The density of Bi2TeO6 (Cmce) should reach 8.95 g/cm³, within 0.02 g/cm³. The biaxial strain in the (100) plane needed for this is found from PBEsol calculations in VASP 6.6.1. Calculations are available only at the following settings: -3, -2, -1 and 0 %.

Starting at 0 %, the value comes out as 8.83 g/cm³.

Because stretching a crystal usually lowers its density and the value so far is too low, −1 % is the setting to try next. It gives 8.95 g/cm³.

This is within the tolerance, which ends the search after two runs.